At which isotropic strain does the pressure of HgS (rock salt) reach 24 GPa, within 2 GPa? PBEsol calculations in the unnamed plane-wave code are used to find out. No settings other than -5.94, -0.84, -0.43, +1.37, +1.63 and +5.59 % can be run.

The first run, at +1.37 %, gives -3 GPa. The value so far is too low. Since compressing the lattice raises the pressure, the next run uses -0.84 %, which gives 2 GPa.

The direction is right, so the search continues further, to -5.94 %, and obtains 24 GPa. That matches the target of 24 GPa within the tolerance, and the search stops here.

Below is a list of all runs, from first to last.

| strain (%) | pressure (GPa) |
|---|---|
| 1.37 | -3 |
| -0.84 | 2 |
| -5.94 | 24 |